We look for the biaxial strain in the plane normal to [001] that brings the pressure of BaMg2FeH8 (P-3m1) to 1.1 GPa (tolerance 0.3 GPa), calculating with r2SCAN in the unnamed plane-wave code. Only the settings -1.81, -1.13, +1.32 and +4.36 % are available for runs.

Starting at +4.36 %, the result is -3.3 GPa. The value so far is too low. Since stretching a crystal lowers the pressure in it, the next setting is +1.32 %, which gives -1.2 GPa. A straight line through the two latest runs hits the target near -2.01 %, so the next run is at -1.81 %. It gives 1.8 GPa. A linear estimate from the last two points puts the target near -1.08 %. We run at -1.13 %, the closest setting, and get 1.1 GPa. With this result inside the tolerance, the search is complete.

The table below lists all runs described above, in the order in which they were made.

```
strain (%)  pressure (GPa)
4.36                  -3.3
1.32                  -1.2
-1.81                  1.8
-1.13                  1.1
```